**Target maximum atomic spin moment search across crystals that contain chromium**

This search covers 11 crystals that contain chromium. The aim is a maximum atomic spin moment of 1.660 μB, within 0.060 μB, calculated with PBEsol in SIESTA, one crystal after another.

Below, the table gives each candidate with its volume per atom from earlier calculations.

```
candidate   structure  volume per atom (Å³)
Ta2Nb2CrN5       C2/m                10.266
CrH2           I4/mmm                 5.686
Mn2CrS3          C2/m                13.961
Cr3CN2           Immm                 8.375
HfCrN2         P4/mmm                10.358
VCrO4            Cmmm                 9.492
CrN         rock salt                 8.531
Ta2CrC3         P-3m1                10.201
Cr2Se3            R-3                19.704
TiCrN2         P4/mmm                 9.009
Cr2HgS4        spinel                18.881
```

The choice follows a trend from earlier results: in crystals that contain chromium, the volume per atom and maximum atomic spin moment mostly rise together, so a larger volume per atom points to a larger maximum atomic spin moment. The calculation for VCrO4, our first pick, gives 2.161 μB. The result lies above the target. Next is CrH2, whose volume per atom is smaller (5.686 Å³), and it yields 1.287 μB. A straight line through the last two results puts the target at a volume per atom of about 7.310 Å³. Of the candidates left, Cr3CN2 comes nearest (8.375 Å³) and gives 1.673 μB. This is the crystal we want, and the search ends.